I looked for a crystal among 11 crystals that contain tellurium with a band gap of 3.59 eV, within 0.10 eV, calculating the band gap for one candidate at a time with PBEsol+D3 in GPAW. The structures used here are those obtained from an earlier relaxation with PBEsol.

The following table lists the mean atomic mass of each candidate, which was known before the search.

```
candidate    structure  mean atomic mass (u)
Be4TeSe3         P-43m                    50
MgZnHgTe3         Imm2                   112
Mg3ZnCd2Te6       P31m                    94
Zn4TeSe3          P3m1                    78
Cd2HgTe2Se        P3m1                   127
Mg3Zn2CdTe6       P31m                    90
Be2TeSe          P-4m2                    56
MgCd2Te3          P3m1                   105
Hg2TeS             R3m                   140
Zn6Te5Se         P-3m1                    92
KLaTe2            R-3m                   108
```

For crystals that contain tellurium, earlier calculations show that the band gap mostly falls as the mean atomic mass rises: a higher mean atomic mass usually comes with a smaller band gap. This guided my choice.

The first candidate is Hg2TeS, whose band gap comes out as 0.00 eV. Since the result falls short of the target, the next candidate has a lower mean atomic mass. I took Be2TeSe (56 u) and obtained 3.26 eV. Because this is too low, I picked Be4TeSe3 next, with a lower mean atomic mass (50 u). The calculation yields 3.61 eV. This meets the target: Be4TeSe3 has 3.61 eV, and I stopped after three runs.